# Screening crystals that contain lanthanum for their elastic constant C44

We look among 9 crystals that contain lanthanum for one with an elastic constant C44 of 51.1 GPa, within 2.0 GPa. The elastic constant C44 is calculated with SevenNet-l3i5 in SevenNet 0.13.0, one candidate after another. We begin from the mean nearest-neighbour distance of the candidates, taken from earlier calculations and given in the table that follows.

```
candidate   structure  mean nearest-neighbour distance (Å)
La3ZrO          Pm-3m                                2.752
LaTe        rock salt                                3.246
NaLaTi2O6      P4/mmm                                2.100
KLaRu2O6       P4/mmm                                2.137
LaTaSiGeO8      I-4m2                                1.804
Na3CaLaSe4      P-43m                                2.877
KLaIrO4          I4mm                                2.139
La3AlO6           R32                                2.148
CsLaBi2O7      P4/mmm                                2.264
```

We know from earlier results that, within crystals that contain lanthanum, a larger mean nearest-neighbour distance usually comes with a lower elastic constant C44, and we let this guide the choice.

For Na3CaLaSe4, the first candidate, the calculation yields 10.2 GPa. To raise the value, the next candidate is KLaRu2O6, with a smaller mean nearest-neighbour distance, namely 2.137 Å. Its result is 51.8 GPa. This crystal therefore meets the target of 51.1 GPa within the tolerance, and the search ends after two runs.